### Which pressure gives La2O3 (P-3m1) the wanted change in volume per atom

Using Quantum ESPRESSO 7.5 with PBEsol, we vary the pressure for La2O3 (P-3m1) until its change in volume per atom comes to −5.9 %, within 0.2 %. Calculations can be done at 2, 4, 6 and 8 GPa only, which sets the resolution of the answer.

The first run, at 4 GPa, gives −3.2 %. This is too high, and one run does not show which way to go. A second run at 8 GPa gives −6.0 %. This is within the tolerance, so the search stops here.